Goal: find the thickness of a film with (10-10) faces at which InN (wurtzite) has a surface energy of 1.586 J/m², within 0.002 J/m². We use r2SCAN+D3(BJ)-ATM calculations in the unnamed code. Values are available at 6.1, 9.2, 12.3 and 15.3 Å. Other settings have no entries.

We start at 9.2 Å. This gives 1.569 J/m².

This is below the target, and the direction is not yet known. The next run is at 12.3 Å and gives 1.587 J/m². This matches the target of 1.586 J/m² within the tolerance. The search stops after two runs.